Search among crystals of space group P4/mmm for a target density

The aim was to find which of 13 crystals of space group P4/mmm had a density of 9.46 g/cm³, within 0.30 g/cm³. The density was calculated for one candidate at a time with PBE in VASP. Known values of mean atomic mass for the candidates are listed below.

<table>
<tr><th>candidate</th><th>mean atomic mass (u)</th></tr>
<tr><td>Mn2PdIr</td><td>102.13</td></tr>
<tr><td>Gd2Al4Ga4Co</td><td>69.11</td></tr>
<tr><td>MnFeBi2O6</td><td>62.47</td></tr>
<tr><td>VBrO2</td><td>40.71</td></tr>
<tr><td>Ba2TaMnO6</td><td>60.65</td></tr>
<tr><td>Ca2LiGaO4</td><td>27.60</td></tr>
<tr><td>Al2PtIr</td><td>110.32</td></tr>
<tr><td>SrCuO2</td><td>45.79</td></tr>
<tr><td>La2Al8Ru</td><td>54.07</td></tr>
<tr><td>TiNbB2</td><td>40.60</td></tr>
<tr><td>BaSrTi2Se6</td><td>79.45</td></tr>
<tr><td>BaGa4Au3</td><td>125.89</td></tr>
<tr><td>TiCrN2</td><td>31.97</td></tr>
</table>

Candidates were chosen using a trend seen in earlier results for crystals of space group P4/mmm, where a higher mean atomic mass mostly came with a higher density.

The search started from TiNbB2, which gave 5.64 g/cm³. The value fell short of the target, so the search moved to a higher mean atomic mass, taking BaSrTi2Se6 (79.45 u). It gave 5.11 g/cm³. For BaSrTi2Se6, the value moved the wrong way despite the rule of thumb, which showed that the mean atomic mass was not the only factor. The search was continued. To raise the value, a higher mean atomic mass was needed. BaGa4Au3, with a mean atomic mass of 125.89 u, came next and gave 9.36 g/cm³. With this, the crystal matching 9.46 g/cm³ had been found, after three runs.